Finding the strain along [010] under uniaxial stress that gives Nb2O5 (C2/c) the volume per atom we want

To find the strain along [010] under uniaxial stress at which the volume per atom of Nb2O5 (C2/c) comes to 12.50 Å³ (within 0.01 Å³), I did a series of PBE calculations with VASP. The setup allows runs at -1, 0, +1 and +2 %, but not at any other setting.

I started at 0 %, which gave 12.44 Å³. With the current value too low, and given that stretching a crystal usually gives it more volume, the sensible next step was +1 %. It produced 12.50 Å³. That was close enough, so the search ended after two runs.